Search among crystals that contain germanium for a given minimum direct gap

Goal: among 12 crystals that contain germanium, find one with a minimum direct gap of 0.67 eV within 0.10 eV. The minimum direct gap is computed with PBE in CP2K for one candidate after another. Before these calculations, all structures had been relaxed with PBEsol.

For each candidate I already have the mean atomic mass:

| candidate | structure | mean atomic mass (u) |
|---|---|---|
| HfSiGe2O8 | I-4 | 40.0 |
| MgZnGeO4 | Imma | 32.3 |
| Hf2SiGeO8 | I-4m2 | 48.8 |
| ScInSiGeO7 | P1 | 33.9 |
| Zr2HfGeO8 | I-4 | 46.8 |
| Ge3SnC4 | P3m1 | 48.1 |
| CaGeSe3 | R3c | 69.9 |
| RuGe | P2_13 | 86.8 |
| Hf2GePbO6 | P4/mmm | 73.3 |
| ZnGeN2 | P2_1/c | 41.5 |
| Pt2GeCO2 | Pc | 84.5 |
| Li8GeO6 | R-3 | 14.9 |

Earlier results for crystals that contain germanium show that those with a higher mean atomic mass mostly have a smaller minimum direct gap. This relation guides the choice among the candidates. Starting with RuGe, I obtain a minimum direct gap of 0.25 eV. Below the target, so next comes Pt2GeCO2, whose mean atomic mass is lower at 84.5 u. It gives 0.71 eV. That is within tolerance of the target, so this is the crystal the search was for.